Among 12 crystals that contain oxygen, we search for one with a band gap of 1.43 eV within 0.10 eV. Candidates are computed one by one using PBE+D3 in VASP. Geometry relaxation had been carried out with PBE before these calculations.

The table below lists the known mean atomic mass of every candidate.

| candidate | structure | mean atomic mass (u) |
|---|---|---|
| SiO2 | P3_121 | 20.03 |
| GaInO3 | R3c | 46.51 |
| Ga3InO6 | R3 | 42.00 |
| CdSeO4 | Cmcm | 42.56 |
| SiGeO4 | C2 | 27.45 |
| SiGeN2O | Cm | 28.95 |
| GeSnO4 | Cmmm | 42.56 |
| MgZnO2 | P4/mmm | 30.42 |
| ZnSnO3 | R-3 | 46.42 |
| AlGa3In4O12 | R3 | 44.37 |
| Bi3SbPClO4 | Cm | 87.91 |
| Ca2In2O5 | Ima2 | 43.31 |

Earlier results for crystals that contain oxygen indicate that those with a higher mean atomic mass mostly have a smaller band gap, which is used to guide the search.

We begin with SiGeO4, obtaining 4.31 eV. A higher mean atomic mass is needed, and GaInO3 (46.51 u) is calculated next, returning 1.48 eV. With this, the crystal sought is found after two runs.